**Finding the strain along [001] under uniaxial stress that gives TaW7 (P2/m) a chosen mean nearest-neighbour distance**

Which strain along [001] under uniaxial stress gives TaW7 (P2/m) a mean nearest-neighbour distance of 2.6961 Å, within 0.0010 Å? To find out, we calculate the mean nearest-neighbour distance with PBEsol in Quantum ESPRESSO at several settings. We can carry out runs at -2.25, -1.5, -0.75 and 0 % and at no other settings.

The search opens with a run at 0 %, which gives 2.7257 Å.

So far the value is too high. Physics gives a clear hint here: stretching a crystal usually moves its atoms apart. Following that hint, we move to -1.5 % and obtain 2.7094 Å.

The last two points, joined by a straight line, reach the target at about -2.72 %. At -2.25 %, the nearest setting, the result is 2.6958 Å.

This is within the tolerance, and the search ends here after three runs.

The following table summarizes each run described so far, keeping the order in which they were made.

| strain (%) | mean nearest-neighbour distance (Å) |
|---|---|
| 0 | 2.7257 |
| -1.5 | 2.7094 |
| -2.25 | 2.6958 |